## Choosing the thickness of a hydrogen-capped film with (010) faces for a set ionisation energy in Ge2SnC3 (Imm2)

The task is to find the thickness of a hydrogen-capped film with (010) faces at which Ge2SnC3 (Imm2) has an ionisation energy of 4.22 eV, within 0.01 eV. The calculations use PBEsol in the unnamed code. The available settings are limited to 5, 10, 15 and 20 Å.

At 5 Å, the first calculation gives 4.41 eV. At the extreme setting of the first run, the value is too high. This leaves settings on one side only. The search moves to 15 Å. It gives 4.24 eV. The step helped but did not reach the target. A further step to 20 Å gives 4.22 eV. The result is close enough to the target. No further runs are needed.

The following table gives all runs in sequence.

| thickness (Å) | ionisation energy (eV) |
|---|---|
| 5 | 4.41 |
| 15 | 4.24 |
| 20 | 4.22 |